# Search over pressure for a target lattice parameter a of SmO (rock salt)

Using VASP with PBE, I looked for the pressure at which the lattice parameter a of SmO (rock salt) came to 4.967 Å, allowing a deviation of 0.008 Å. I was limited to runs at 0, 3, 6 and 12 GPa, so no intermediate settings were tried.

Starting at 0 GPa, I got 5.036 Å.

The result so far was too high, and pressure usually shortens the lattice parameters. That pointed to 6 GPa as the next setting, which gave 4.950 Å.

Since the target fell between the values at 0 GPa and 6 GPa, I tried 3 GPa, which lies in between. That gave 4.990 Å.

Neither 3 GPa nor 6 GPa gave a result within the tolerance, although these two neighbouring settings straddled 4.967 Å. Interpolating linearly between them gave about 4.7 GPa. Of the two, 6 GPa came closest with 4.950 Å.